Calculations with PBEsol, performed in GPAW, are used to find the thickness of a film with (10-10) faces at which ZnSe (wurtzite) has a minimum direct gap of 1.839 eV, allowing a deviation of 0.030 eV. Calculations are available only at the settings 3.5, 6.9, 10.4 and 13.8 Å.

The search begins at 3.5 Å, where the result is 2.292 eV.
First run: extreme setting, value too high. Only the settings on one side remain, so 10.4 Å comes next. Result: 1.701 eV.
The runs at 3.5 Å and 10.4 Å enclose the target, so 6.9 Å, which lies between them, is tried next and gives 1.851 eV.
This meets the target of 1.839 eV within the tolerance, and the search concludes after three runs.